Runs with PET-MAD-S 1.6 in UPET 0.3.1 determine at which biaxial strain in the (010) plane the mean nearest-neighbour distance of Cu2Ag3AuSn2 (Pm) comes to 2.781 Å, within 0.002 Å. Calculations are available only at -1.5, 0, +1.5 and +3 %.

The run at 0 % comes first and gives 2.777 Å. Too low, and the direction is not yet known. A probe at -1.5 % gives 2.781 Å. This lies within the tolerance, and the search is complete.